We want the pressure at which HfSi3C4 (P3m1) has a lattice parameter c of 10.919 Å, to within 0.006 Å. The runs use GFN1-xTB in tblite. The available settings are 0, 1.5, 3 and 6 GPa. There are no runs at any other setting.

The first run is at 0 GPa and gives 10.981 Å. We know that pressure usually shortens the lattice parameters. With the current value too high, that points to 1.5 GPa, and the run there gives 10.946 Å. Draw a straight line through the last two points: it hits the target near 2.7 GPa. We take 3 GPa, the closest setting, and get 10.916 Å. That meets the target of 10.919 Å within the tolerance, which ends the search.